The maximum zone-centre phonon frequency without LO shift of SnO2 (rutile) is to be brought to 731 cm⁻¹, within 1 cm⁻¹, by a suitable choice of biaxial strain in the (100) plane. The calculations use PBEsol in VASP 6.6.1. The choice is limited to -0.75, 0, +0.75 and +1.5 %, since these are the only settings at which runs can be made.

The first run, at 0 %, gives 733 cm⁻¹. This lies above the target. To see which way the value moves, a second run is made at +1.5 %, which gives 721 cm⁻¹. Since the results at 0 % and +1.5 % are on opposite sides of the target, a run at +0.75 %, which lies in between, follows. It gives 727 cm⁻¹. Neither of the adjacent settings 0 % and +0.75 % gives a result within the tolerance, although the target of 731 cm⁻¹ lies between them. The nearer one is 0 %, with 733 cm⁻¹. If the result varied linearly between them, the target would be reached at about +0.25 %.